The aim is to find, among 15 crystals of three elements, one with an entropy at 298 K of 25 J/(K·mol of atoms), within a tolerance of 1 J/(K·mol of atoms). The calculations use PET-OMAD-S in UPET and are done one candidate at a time.

We already have the mean nearest-neighbour distance of every candidate from earlier calculations. These values are:

```
candidate	mean nearest-neighbour distance (Å)
YCu2Pb (Heusler)	2.8823
LaAlGe (I4_1md)	2.7309
AlPS4 (I-4)	2.0938
Sc3TiN4 (Pm-3m)	2.1947
ScPdSb (half-Heusler)	2.7247
MgZnSn (half-Heusler)	2.7462
ScInN2 (I-42d)	2.1080
NiIr3Si8 (Pm-3m)	2.3728
CdPb3F8 (Pm-3m)	2.4234
MgCdS2 (R3m)	2.4648
Ba2PI (R-3m)	3.2890
K2IBr (P4/mmm)	3.3996
Li2PtSb (F-43m)	2.7186
CoNi3Si8 (Pm-3m)	2.3068
YInAu2 (Heusler)	2.9797
```

We rely on a trend seen in earlier results for crystals of three elements. Those with a larger mean nearest-neighbour distance mostly have a higher entropy at 298 K.

Starting with MgZnSn, we obtain 37 J/(K·mol of atoms). Since the result exceeds the target, the next choice is CoNi3Si8, whose mean nearest-neighbour distance of 2.3068 Å is smaller. It yields 20 J/(K·mol of atoms). A straight line through the last two results puts the target at a mean nearest-neighbour distance of about 2.4360 Å. Of the remaining candidates, CdPb3F8 comes nearest (2.4234 Å), and it gives 35 J/(K·mol of atoms). A straight line through the two latest results meets the target at a mean nearest-neighbour distance of about 2.3457 Å, so the next candidate is NiIr3Si8, at 2.3728 Å. It yields 25 J/(K·mol of atoms). This crystal meets the target of 25 J/(K·mol of atoms), and the search stops after four runs.